At what pressure does the lattice parameter c of H3C8NOF2 (P2_1/c) come to 10.56 Å, within 0.05 Å? Calculations with r2SCAN+D3(BJ) in the unnamed plane-wave code provide the answer. Only a fixed set of settings could be run, namely 0, 2, 4 and 6 GPa.

At 0 GPa, the first calculation yielded 11.38 Å.

The last result was too high, and because pressure usually shortens the lattice parameters, the following run used 4 GPa. It returned 10.56 Å.

This is within the tolerance, so the search ended there after two runs.